Among 10 films that contain indium, one with a density of states near the Fermi level of 0.25 states/eV per atom to within 0.03 states/eV per atom is sought. Each candidate in turn is calculated with r2SCAN in the unnamed plane-wave code.

The table below lists the mean nearest-neighbour distance of each candidate, taken from calculations made earlier.

```
candidate         crystal structure                     film  mean nearest-neighbour distance (Å)
InCu6Sn(001)                      –  10 Å, In at the surface                               2.5754
In4CuAg(100)                   I422                   10.2 Å                               2.7351
La3InCu6Pd2(110)                  –   7 Å, Pd at the surface                               2.7124
Zr3AlIn2(110)                P4/mmm                    8.7 Å                               3.0098
MnInCu4(10-10)               P6_3mc                    8.4 Å                               2.5276
In2Au(110)             antifluorite                   11.8 Å                               2.8244
GaIn(110)                 CsCl type                   10.0 Å                               3.0075
InBSbN(11-20)                   R3m                    9.0 Å                               1.8390
Th4AlIn(101)                      –   9 Å, In at the surface                               3.0942
ScInCu(11-20)              P6_3/mmc                    9.0 Å                               2.6993
```

Previous results for films that contain indium show mean nearest-neighbour distance and density of states near the Fermi level rising mostly together, those with a larger mean nearest-neighbour distance having a higher density of states near the Fermi level. This guides the selection.

The first candidate is MnInCu4(10-10), whose density of states near the Fermi level comes out as 0.41 states/eV per atom. Since the value is too high, InBSbN(11-20) is chosen next for its smaller mean nearest-neighbour distance of 1.8390 Å. It yields 0.26 states/eV per atom. This crystal meets the target, and the search ends after two runs.